For PdSe2 (Pa-3), the share of Se replaced by S is varied until the mean nearest-neighbour distance equals 2.3544 Å within 0.0100 Å. All runs use MACE-MPA-0 in MACE. Calculations are possible at 0, 37.5, 50, 87.5 and 100 % and at no other setting.

A first run at 100 % gives 2.1928 Å.

An extreme setting was used first and produced a result below the target. Only one side of the range is left to search. 50 % gave 2.3478 Å. This is close enough to the target. The search was completed in two runs.